Using VASP with LDA, candidates from 13 crystals that contain lithium are calculated one by one until the minimum direct gap matches 4.3 eV within 0.1 eV. From earlier calculations, the formation energy is already known for each candidate:

| candidate | formation energy (eV/atom) |
|---|---|
| LiNb2AgO6 (R3) | −2.4277 |
| NaLi2As (Heusler) | −0.6518 |
| Li3BrO (Pm-3m) | −1.9799 |
| LiBO2 (P3m1) | −2.4047 |
| RbLiO (P6_3/mmc) | −1.5687 |
| LiAsI4 (C2/m) | −0.8865 |
| NaLi5Cl6 (C2/m) | −2.0079 |
| Li3Sb (P6_3/mmc) | −0.6850 |
| LiAgF2 (I4_1/amd) | −1.9880 |
| Li3Zn2SbO6 (C2/m) | −2.0297 |
| SrLiSb (Pnma) | −1.0287 |
| Li2P2C (I4/mmm) | 0.0630 |
| LiTa2AgO6 (R3) | −2.6625 |

Earlier results for crystals that contain lithium show that those with a higher formation energy mostly have a smaller minimum direct gap, and this guides the choice. Starting with LiAsI4, the result is 1.4 eV. Too low. A lower formation energy is needed, so LiBO2 (−2.4047 eV/atom) is next, giving 4.3 eV. Since the result lies within the tolerance, the search is over and this crystal is the one sought.